### Share of As replaced by P as a control parameter for the mean nearest-neighbour distance of Al3SbAs2 (I-4m2)

Calculations at the PBEsol level with VASP 6.6.1 were used to find the share of As replaced by P for which the mean nearest-neighbour distance of Al3SbAs2 (I-4m2) equals 2.486 Å to within 0.007 Å. Runs can be performed only at the settings 0, 25, 50, 75 and 100 %, and no intermediate values are accessible.

At 25 %, a value of 2.474 Å was obtained. The value was too low. To establish the direction of the change, a further run was carried out at 75 %, which gave 2.443 Å. A straight line through the last two runs reaches the target at about 6 %. The nearest available setting, 0 %, gave 2.508 Å. The target of 2.486 Å falls between the results obtained with 0 % and 25 %, which are neighbouring settings, yet neither result lies within the tolerance. The nearer value, 2.474 Å, corresponds to 25 %. An estimate of approximately 16 % is obtained by linear interpolation.

The following table collects every run described in this section, in the sequence in which it was carried out.

```
share replaced (%),mean nearest-neighbour distance (Å)
25,2.474
75,2.443
0,2.508
```